We seek, among 11 crystals that contain gallium, one with a formation energy of −0.39 eV/atom (tolerance 0.03 eV/atom). Candidates are calculated one by one with PBE in VASP.

For reference, earlier calculations provide the volume per atom of every candidate:

| candidate | structure | volume per atom (Å³) |
|---|---|---|
| GaPb3 | Fm-3m | 29.4 |
| Ga3Sb2P | Imm2 | 26.7 |
| ScAl3Ga2B2N8 | Cm | 10.0 |
| Ga7AsP6 | R3m | 21.2 |
| GdGa3O6 | Cm | 12.6 |
| Al3Ga3As5P | P3m1 | 23.2 |
| TmAlGa2Ni2 | P6/mmm | 15.6 |
| Ga2In4As4PN | C222 | 24.5 |
| Al2Ga2Sb2AsP | Pm | 26.1 |
| GaInAsP | C2 | 25.0 |
| Ga2In3P5 | Imm2 | 24.1 |

We are guided by earlier results for crystals that contain gallium: where the volume per atom is larger, the formation energy is mostly higher as well. We begin with Ga2In4As4PN, which gives −0.15 eV/atom. The value is too high. Moving to a smaller volume per atom, Ga7AsP6 (21.2 Å³) gives −0.41 eV/atom. We have found the crystal matching −0.39 eV/atom, after two runs.